The aim is to find the pressure that brings the lattice parameter c of Al4Ni3Pt (R3) to 8.02 Å, with a tolerance of 0.01 Å. Runs were done with PBEsol in VASP 6.6.1. Runs can only be performed at the following settings: 0, 1.5, 3 and 6 GPa.

Starting at 0 GPa, the result is 8.10 Å.

The value so far is too high. Since pressure usually shortens the lattice parameters, the next run uses 3 GPa, which gives 8.06 Å.

From a straight line through the two most recent results, the target should be met near 6.0 GPa. The run was made at 6 GPa, the nearest possible setting, giving 8.02 Å.

This falls within the tolerance, so the search is complete after three runs.